Finding the pressure that gives K5ICl4 (R-3m) a chosen band gap

Which pressure gives K5ICl4 (R-3m) a band gap of 4.84 eV, within 0.02 eV? We answer this with HSE06 calculations in VASP 6.6.1. Before these calculations, we relax the crystal structures with PBEsol. We treat the settings as a discrete list: 0, 1, 2 and 4 GPa. A run at any value outside this list is not possible.

The first run, at 0 GPa, gives 4.72 eV. Our first choice is the setting at one end of the range, and the result is too low. Only one side is left to search. We continue with 1 GPa, which gives 4.83 eV. We are now within the tolerance, so no further run is needed. The search takes two runs in total.